**Selecting among crystals that contain titanium by transverse speed of sound**

The task is to find which of 13 crystals that contain titanium has a transverse speed of sound of 3.467 km/s, within 0.100 km/s. The transverse speed of sound is calculated for one candidate at a time with PET-OMat-S in UPET 0.3.1.

The following table lists the volume per atom for each candidate, taken from earlier calculations.

| candidate | structure | volume per atom (Å³) |
|---|---|---|
| Ti3NbSi4 | Pmmm | 15.065 |
| Hf3Ti3N4 | R32 | 12.660 |
| Ti2Pt2SiGe | P-4m2 | 17.480 |
| TiVO3 | cubic perovskite | 11.473 |
| Ti3Ag | Cu3Au type | 17.164 |
| Ti4Ni4Si3Ge | Pm | 13.385 |
| ZrTiSi3Ge | C2 | 15.998 |
| TiCo2Sn | Heusler | 14.078 |
| TiNb2MoN4 | P3m1 | 10.519 |
| TiTa2CrN4 | P3m1 | 12.360 |
| Ti4AlGeC2 | P-6m2 | 13.720 |
| Ti2CuMo | Heusler | 15.092 |
| Zr2Hf2TiN5 | R-3m | 11.482 |

In crystals that contain titanium, the transverse speed of sound is mostly lower when the volume per atom is larger, as earlier results show. The search uses this trend to pick candidates.

1. Calculation of Ti2CuMo comes first and gives 2.789 km/s.
2. With the value too low, Ti4Ni4Si3Ge follows, with a smaller volume per atom of 13.385 Å³. It yields 3.727 km/s.
3. The last two results define a straight line that meets the target at a volume per atom of about 13.858 Å³. The nearest remaining candidate, Ti4AlGeC2 at 13.720 Å³, yields 4.787 km/s.
4. Contrary to the rule of thumb, Ti4AlGeC2 lies further from the target, which shows that volume per atom alone does not decide. The search goes on. To lower the result, the search moves to a larger volume per atom, choosing Ti3NbSi4 (15.065 Å³). Its result is 3.378 km/s.

The result is close enough to the target, and the search stops at this crystal.